## Finding the pressure that gives BaZrAl2O6 (R32) a chosen lattice parameter c

At which pressure does the lattice parameter c of BaZrAl2O6 (R32) reach 12.87 Å, within 0.02 Å? Calculations with rigid-ion Morse in LAMMPS answer this. Calculations are available only at 0, 3, 6 and 12 GPa.

The first run, at 0 GPa, gives 13.21 Å. 3 GPa comes next and gives 13.12 Å. It was chosen because the value so far is too high and pressure usually shortens the lattice parameters.

A linear estimate from the last two runs puts the target near 11.3 GPa. The closest available setting is 12 GPa, which gives 12.88 Å. The result is within the tolerance, and no further run is needed.